Which of the 10 crystals of space group Immm reaches a volume per atom of 17.158 Å³, within 0.500 Å³? The candidates are calculated in turn with rSCAN, using VASP.

The candidates and their known mean atomic mass are as follows.

```
candidate  mean atomic mass (u)
RbO                        50.7
Hf2TiO6                    55.6
Li2PdO2                    30.5
TaVB4                      45.9
Si2GeSnO8                  31.3
Hf2SnO6                    63.5
TiSi2GeO8                  25.4
K2PdO2                     43.3
CsO                        74.5
Ag2PdO2                    70.8
```

For crystals of space group Immm, earlier results indicate that a higher mean atomic mass mostly goes with a larger volume per atom, and the choice of candidates is guided by this.

Starting with TiSi2GeO8, the volume per atom is found to be 8.817 Å³. Since the value lies below the target, RbO follows, with its higher mean atomic mass of 50.7 u. It yields 21.997 Å³. According to a straight line through the last two points, the target lies at a mean atomic mass of about 41.4 u. The remaining candidate closest to this is K2PdO2 (43.3 u), giving 17.070 Å³. The result falls within the tolerance, and the search among the crystals stops here after three runs.